The task is to find the pressure at which ZnHgS2 (P3m1) has a band gap of 1.517 eV, to within 0.005 eV. Calculations with HSE06@PBE, run in GPAW, are used for this. The crystal structures were relaxed beforehand with PBEsol. The admissible settings are 0, 1, 2 and 3 GPa, and no values between them are computed.

We begin at 0 GPa, which yields 1.454 eV. Since the first run sat at the end of the available range and fell short of the target, the remaining candidates all lie on one side. 2 GPa is taken next and yields 1.519 eV. The target is reached within the tolerance after two runs, and the search ends here.